The search runs over 11 crystals of space group Fm-3m that contain fluorine. The target band gap is 7.15 eV, within 0.30 eV. One candidate at a time gets a PBEsol calculation in FLEUR. One point on the geometry. The structures come from an earlier relaxation with PBE.

Before any run, we have the mean atomic mass of each candidate. It is listed below.

```
candidate  mean atomic mass (u)
Cs2RbBiF6                  67.4
Cs2GaTlF6                  65.4
Cs2NaGaF6                  47.3
Cs2NaBiF6                  61.2
K2LiAlF6                   22.6
LaF3                       49.0
TiTl2AgF6                  67.8
K2NaAlF6                   24.2
Rb2TiAgF6                  44.1
Cs2RbYF6                   55.4
Rb2CaMgF6                  34.9
```

Among crystals of space group Fm-3m that contain fluorine, earlier results link the two properties. A higher mean atomic mass mostly comes with a smaller band gap. That guides the next choice.

First up is Cs2GaTlF6, which gives 4.61 eV. That is too low. So we want a crystal whose mean atomic mass is lower. We take LaF3, with a mean atomic mass of 49.0 u. It gives 4.98 eV. Too low. We move to Rb2CaMgF6, whose mean atomic mass is lower at 34.9 u. That gives 6.58 eV. We fell short. So we pick K2NaAlF6, which has a lower mean atomic mass of 24.2 u. The result is 6.71 eV. The value is below the target. Next comes a crystal with a lower mean atomic mass: K2LiAlF6, at 22.6 u. Its result is 7.30 eV. That result falls inside the tolerance. The search ends here with this crystal, after five runs.